What share of Te replaced by Se gives HgTe (zinc blende) a maximum zone-centre vibration frequency of 131.6 cm⁻¹, within 2.0 cm⁻¹? PBEsol calculations in VASP provide the answer. Calculations are available only at 0, 25, 50, 75 and 100 %.

Starting at 25 %, the value is 150.0 cm⁻¹.

Too high, but a single run gives no direction. A second run at 75 % gives 162.3 cm⁻¹.

Since the last step went the wrong way, 0 %, on the other side, comes next and gives 132.4 cm⁻¹.

That is close enough to 131.6 cm⁻¹. The search needed three runs in all.